**Crystals that contain iron screened for a target density of states near the Fermi level**

The task is to find, among 11 crystals that contain iron, a crystal with a density of states near the Fermi level of 0.10 states/eV per atom, within 0.02 states/eV per atom. Candidates are calculated one after another with LAK in VASP. The crystal structures had been relaxed with r2SCAN before these calculations. The following table gives the known mean atomic mass of every candidate.

```
candidate   structure  mean atomic mass (u)
Ba2NbFeO6      P4/mmm                  51.9
FeRuBi2O6        C2/m                  67.1
Sr2NbFeO6      P4/mmm                  42.0
SrTiFe2O6      P4/mmm                  34.3
Zr6FeTeS          P-6                  84.8
BaHfFe2O6      P4/mmm                  52.4
Fe2Sb          P4/nmm                  77.8
FeRuSb2O6          Cm                  49.6
MnFeBi2O6         R-3                  62.5
Ti2FeRuO6          Cm                  34.9
Fe3Pt      Cu3Au type                  90.7
```

Among crystals that contain iron, a higher mean atomic mass has mostly been found together with a higher density of states near the Fermi level in earlier results. The search makes use of this.

Starting with MnFeBi2O6, the density of states near the Fermi level is found to be 0.30 states/eV per atom.

The result exceeds the target. The next candidate therefore has a lower mean atomic mass: Ba2NbFeO6 (51.9 u), which gives 0.11 states/eV per atom.

The result falls within the tolerance, and the search among the crystals stops here after two runs.